**Tuning the volume per atom of In2O3 (R-3c) by share of In replaced by Ti**

For In2O3 (R-3c), we look for the share of In replaced by Ti that gives a volume per atom of 13.13 Å³ within 0.10 Å³. The volume per atom is calculated with PBE, using Quantum ESPRESSO. Runs can be done at 0, 25, 50, 75 and 100 %, and at no other setting.

We start at 75 %. The result is 11.34 Å³.

The result is too low, and one point does not give a direction. A second run at 25 % gives 12.72 Å³.

A linear estimate from the last two runs puts the target near 10 %. We use the closest available setting, 0 %. It gives 13.16 Å³.

The value is close enough to the target of 13.13 Å³, so no further run is needed.